Goal: find the strain along [0001] under uniaxial stress that brings the minimum direct gap of InCuO2 (R-3m) to 0.81 eV within 0.01 eV, using PBE calculations in Quantum ESPRESSO. Runs are available only at -3, -2, -1 and 0 %.

Starting point: 0 %, with a result of 0.66 eV. I began at one end of the available settings. The value was too low, so the only settings left to try were on one side, and I continued with -2 %. It gave 0.75 eV.

A straight line through the last two runs reaches the target at about -3.3 %. The nearest available setting is -3 %, which gives 0.81 eV. This is close enough to the target of 0.81 eV, and the search ends after three runs.

All runs from the steps above appear below in chronological order.

| strain (%) | minimum direct gap (eV) |
|---|---|
| 0 | 0.66 |
| -2 | 0.75 |
| -3 | 0.81 |